**Worked example: tuning the effective hole mass of LuScTa2O8 (C2) through the biaxial strain in the (001) plane**

Using the unnamed code and PBE, we search for the biaxial strain in the (001) plane at which LuScTa2O8 (C2) reaches an effective hole mass of 2.02 mₑ within 0.01 mₑ. Calculations are available only at the following settings: -3, -2, -1 and 0 %.

A first calculation at 0 % returns 2.09 mₑ. Our first choice was an extreme setting, and it produced a value that is too high. Only one side of the range is left to search. Running −2 % gives 1.98 mₑ.

A straight line through the last two runs reaches the target at about −1.3 %. The nearest available setting is −1 %, which gives 2.04 mₑ. Both neighbours, −2 % and −1 %, miss the target of 2.02 mₑ, although it lies between their results. The nearer is −1 %, with 2.04 mₑ. By linear interpolation, the target would be met at about −1.3 %.